Task: find the strain along [100] under uniaxial stress at which the band gap of Si2Ge (Cm) reaches 0.732 eV, within 0.009 eV. Calculations use HSE06@PBE in GPAW. All structures were first relaxed with PBEsol and then used as input. Runs can only be made at the following settings: -2, -1, 0 and +1 %.

The first run, at 0 %, gives 0.902 eV.
The value exceeds the target. To establish which way to go, a run at +1 % follows. It gives 0.921 eV.
The step was in the wrong direction. A run at −2 %, on the other side, returns 0.738 eV.
This agrees with the target within tolerance, which ends the search.